Finding a crystal with the right formation energy among crystals that contain silicon

Which of these 15 crystals that contain silicon has a formation energy of −0.410 eV/atom? We accept anything within 0.100 eV/atom and check candidates one by one with SevenNet-0 calculations in SevenNet 0.13.0.

Here is the mean nearest-neighbour distance for each candidate, known from earlier calculations:

\begin{tabular}{lrr}
\hline
candidate & structure & mean nearest-neighbour distance (Å) \\
\hline
LaSiO & R-3m & 2.4193 \\
SiO2 & P3\_121 & 1.6256 \\
Zn2CdCo6Si3 & Cmmm & 2.4083 \\
CoPdW8Si2 & P422 & 2.5120 \\
Zr2TiMoSi8 & P2 & 2.5728 \\
YInSiGeO7 & P1 & 1.7872 \\
W2Mo4Si3C3 & P321 & 2.2906 \\
Cd2SiGeO6 & R3 & 1.9123 \\
CoPtIr2Si4 & Pm & 2.3657 \\
YTaSiGeO8 & I-4m2 & 1.7875 \\
SnSiO4 & Pmmm & 1.8881 \\
Si5SnC6 & P3m1 & 1.9156 \\
Ti2CoNi2Si4 & P3m1 & 2.3570 \\
Li8SiGeO8 & Amm2 & 1.8286 \\
Co3IrSiGe & Pm & 2.3457 \\
\hline
\end{tabular}

Earlier results for crystals that contain silicon show that those with a larger mean nearest-neighbour distance mostly have a higher formation energy, and we use this to guide the choice. First up is Si5SnC6, with a formation energy of −0.007 eV/atom. The result exceeds the target. The next choice, YInSiGeO7, has a smaller mean nearest-neighbour distance of 1.7872 Å and gives −2.460 eV/atom. From the last two results, a straight line says we need a mean nearest-neighbour distance of roughly 1.8945 Å. Among the remaining crystals, SnSiO4 is nearest with 1.8881 Å. Its result is −1.925 eV/atom. As the result falls short of the target, Cd2SiGeO6, with a larger mean nearest-neighbour distance of 1.9123 Å, is calculated next and gives −1.730 eV/atom. Let's take stock after four runs. Going by the results so far and the rule we used to steer the search, the crystal we want should have a mean nearest-neighbour distance between 1.9123 Å and 1.9156 Å. None of the candidates we haven't tried yet falls in that window, so the search ends here without a match. The closest we got was Si5SnC6, at −0.007 eV/atom.